## Searching films with (100) faces for a target ionisation energy

Which of 12 films with (100) faces has an ionisation energy of 5.42 eV, within 0.10 eV? The ionisation energy is calculated for one candidate at a time with PBEsol in GPAW. The table lists the band gap of each candidate, taken from earlier calculations.

```
candidate       crystal structure                    film  band gap (eV)
Cd2HgSe2S(100)               Imm2                   8.5 Å           1.09
AlB2N3(100)                 I-4m2                   8.1 Å           1.46
GaInS2(100)                Pmn2_1                   3.8 Å           1.13
HfO2(100)                       –  12 Å, O at the surface           3.98
CdPbSe2(100)               Pmn2_1                   4.0 Å           1.02
Sr2MgWO6(100)                I4/m                   5.6 Å           2.71
CuSbS2(100)                  Pnma                  12.0 Å           0.26
KGaF4(100)                  I-4m2                  14.9 Å           4.68
SiGe3(100)                  P-4m2         5.9 Å, H-capped           1.37
ZnCl2(100)                 Pna2_1                   6.4 Å           4.38
MgGeO3(100)                     –  11 Å, O at the surface           2.04
KLaTiO4(100)               P4/nmm                   3.8 Å           3.64
```

In earlier results on films with (100) faces, the ionisation energy was mostly higher for those with a larger band gap. This trend guides the choice.

The first calculation, for KGaF4(100), gives an ionisation energy of 8.55 eV. This is too high, so the next candidate has a smaller band gap: CdPbSe2(100), at 1.02 eV. It gives 5.18 eV. A linear estimate from the last two results places the target near a band gap of 1.28 eV. The closest candidate left is SiGe3(100), at 1.37 eV, which yields 4.61 eV. SiGe3(100) goes against the rule of thumb, since its result lies further from the target. The band gap alone does not decide the outcome. To raise the value, the next choice has a larger band gap: MgGeO3(100), with 2.04 eV, giving 6.62 eV. By a linear estimate, the target corresponds to a band gap of about 1.64 eV. The next candidate is AlB2N3(100), nearest at 1.46 eV, which gives 5.40 eV. With this result, the crystal fits the target of 5.42 eV, and no further candidates are needed. The search took five runs.